Candidates are drawn from 9 crystals that contain arsenic, and for each in turn the longitudinal speed of sound is calculated with SevenNet-l3i5 in SevenNet. The aim is a value of 7.8 km/s, within 0.1 km/s. Values of the volume per atom from earlier calculations are given for each candidate in the table below.

| candidate | structure | volume per atom (Å³) |
|---|---|---|
| AlIn5As4N2 | Pmm2 | 22.4 |
| In3As2P | Imm2 | 28.6 |
| Ga2AsP | I-42d | 22.1 |
| Sc2AsPO8 | I-4m2 | 11.4 |
| NiPtAs4 | P2_1/c | 17.4 |
| Al3Ga3AsP5 | Cm | 21.2 |
| ZnHgAsBr | P3m1 | 28.9 |
| La2AsO2 | I4/mmm | 21.1 |
| In2SbAs | P-4m2 | 33.0 |

Among crystals that contain arsenic, a larger volume per atom has mostly gone with a lower longitudinal speed of sound in earlier results, and the choice is guided by this.

In2SbAs is taken first. Its longitudinal speed of sound is 3.4 km/s. The result falls short of the target. The next candidate is therefore NiPtAs4, whose volume per atom is smaller at 17.4 Å³, and it yields 4.6 km/s. The value lies below the target, so Sc2AsPO8, whose volume per atom of 11.4 Å³ is smaller, is calculated next, giving 7.8 km/s. This crystal meets the target within the tolerance and is the one sought, found after three runs.